Finding the biaxial strain in the (0001) plane that gives WMoTe4 (P-6m2) a chosen band gap

In this example we search for a value of the biaxial strain in the (0001) plane. At that value, the band gap of WMoTe4 (P-6m2) should be 1.059 eV, give or take 0.020 eV. We use HSE06 in PySCF 2.15.1 for every run. The crystal structures were relaxed before these calculations. This was done with another method, rev-vdW-DF2. Only the following settings can be chosen for a run: 0, +1.5, +3 and +4.5 %.

The first run is at +4.5 %. It gives 0.625 eV. A result that is too low at the outermost setting leaves only one direction open. The subsequent run therefore used +3 %, for which the value was 0.843 eV. A linear estimate from the last two runs points to about +1.5 %. We cannot use that exact value. The closest setting is +1.5 %, and it gives 1.049 eV. This value lies within the tolerance. The search ends after three runs.

The next table repeats each run from the steps above. The rows follow the order of the runs.

\begin{tabular}{lr}
\hline
strain (\%) & band gap (eV) \\
\hline
4.5 & 0.625 \\
3 & 0.843 \\
1.5 & 1.049 \\
\hline
\end{tabular}